Here we search among 12 films that contain germanium for a crystal with a work function of 3.802 eV, give or take 0.050 eV. Each candidate is calculated separately with PBEsol in the unnamed code.

We can draw on earlier calculations here, since they give the mean nearest-neighbour distance of every candidate. The table that follows summarizes them.

```
candidate            crystal structure                     film  mean nearest-neighbour distance (Å)
LaNi2Ge2(100)                   I4/mmm                    4.2 Å                               2.4025
NiPdGe2(010)                    Pmc2_1                   18.0 Å                               2.3951
TiTaSi2Ge2(100)                     C2                    6.4 Å                               2.5636
TiNbGe4(110)                      F222                    8.6 Å                               2.5830
NiRuSi3Ge(101)                       –  13 Å, Ge at the surface                               2.3138
ThGe2(001)                        Cmcm                    4.0 Å                               2.6684
Sr5Zn2Al3Ge5(11-20)                  –  11 Å, Zn at the surface                               2.6954
NbCo6Ge6(10-11)                 P6/mmm                   11.2 Å                               2.3817
ThRu2Ge2(100)                   I4/mmm                    4.2 Å                               2.5080
Al6Rh5Ru5Ge4(110)                    –  10 Å, Ge at the surface                               2.5502
LaTiGe2(001)                      Cmcm                   10.4 Å                               2.6956
BaSrRh4Ge4(010)                   C2/m                    6.3 Å                               2.5719
```

Earlier work on films that contain germanium shows a trend that helps here, since a larger mean nearest-neighbour distance tends to come with a smaller work function. Following this trend, we can pick the next candidate more sensibly.

A first calculation for NiRuSi3Ge(101) gives 4.528 eV. To bring the value down toward the target, we pick a crystal with a larger mean nearest-neighbour distance, namely ThRu2Ge2(100) with 2.5080 Å. It yields 4.412 eV. This is too high, so we next try a crystal with a larger mean nearest-neighbour distance: ThGe2(001), whose mean nearest-neighbour distance is 2.6684 Å. It gives 3.775 eV. So this is the crystal we were looking for, with a result close enough to 3.802 eV. The search took three runs.